Tuning the density of CdGeP2 (I-42d) by share of P replaced by As

The target was a density of 5.05 g/cm³ for CdGeP2 (I-42d), with a tolerance of 0.05 g/cm³, and the setting to find was the share of P replaced by As. All runs used PET-MAD-S 1.6 in UPET 0.3.1. The set of settings open to calculation was 0, 25, 50, 75 and 100 %, and nothing else.

At 75 %, the first result was 5.30 g/cm³. This was too high. With only one result I could not tell which way to move, so the second run was at 25 %, giving 4.83 g/cm³. A linear estimate from the previous two points gave about 48 %. I ran the nearest available setting, 50 %, which gave 5.07 g/cm³. That was within the tolerance of the target, so the search stopped there.